The question was which of 11 films that contain potassium had a surface energy of 0.26 J/m², within 0.03 J/m². We calculated the surface energy one candidate at a time, with PBEsol in GPAW 26.7.0. The mean nearest-neighbour distance of every candidate was already known from earlier calculations. Here they are.

| candidate | crystal structure | film | mean nearest-neighbour distance (Å) |
|---|---|---|---|
| KIn3(110) | Fm-3m | 5.4 Å | 3.1536 |
| K4HgP2(11-20) | R-3m | 8.4 Å | 2.8206 |
| KFe2As2(101) | I4/mmm | 3.6 Å | 2.5127 |
| K4NaCl5(001) | I4/m | 9.2 Å | 2.9558 |
| KVSe2(001) | C2/c | 7.8 Å | 2.5288 |
| CsK(101) | P4/mmm | 11.7 Å | 4.7728 |
| KInS2(110) | I-42d | 10.1 Å | 2.5808 |
| K2HgAs(10-10) | P6_3/mmc | 4.5 Å | 2.8946 |
| RbK2Cl3(010) | Immm | 12.7 Å | 3.1308 |
| KTlCl2(10-10) | P-3m1 | 3.7 Å | 2.9798 |
| KLiNb2Se4(11-20) | P-3m1 | 5.3 Å | 2.6040 |

The choice followed earlier results for films that contain potassium. In these, the surface energy was mostly lower where the mean nearest-neighbour distance was larger.

1. We started with RbK2Cl3(010). It gave 0.12 J/m².
2. That was too low. So a crystal with a smaller mean nearest-neighbour distance came next: K2HgAs(10-10), with 2.8946 Å. It gave 0.15 J/m².
3. This was too low. We picked KLiNb2Se4(11-20), with a smaller mean nearest-neighbour distance of 2.6040 Å. The result was 0.94 J/m².
4. The linear estimate gave a mean nearest-neighbour distance of about 2.8541 Å. K4HgP2(11-20), at 2.8206 Å, was the nearest candidate left. Its result was 0.32 J/m².

The search ended without a match. The results so far and the search rule put the wanted mean nearest-neighbour distance between 2.8206 Å and 2.8946 Å. No untried candidate lay in that range. The closest result was that of K4HgP2(11-20), at 0.32 J/m².